Pressure and the band gap of Sc3InN4 (R-3m)

Calculations with PBEsol in VASP 6.6.1 were used to find at which pressure the band gap of Sc3InN4 (R-3m) came to 0.53 eV, within 0.01 eV. The calculations could be set up only at the following settings: 0, 5, 10, 15 and 20 GPa.

At 5 GPa, the first result was 0.55 eV. Since the result was too high and a single run did not show the direction, 15 GPa was tried next. The value there was 0.51 eV. A linear estimate from the last two runs put the target at about 10.0 GPa, so the next run was at 10 GPa, the closest setting available. It gave 0.53 eV. This met the target within the tolerance. In all, three runs were made.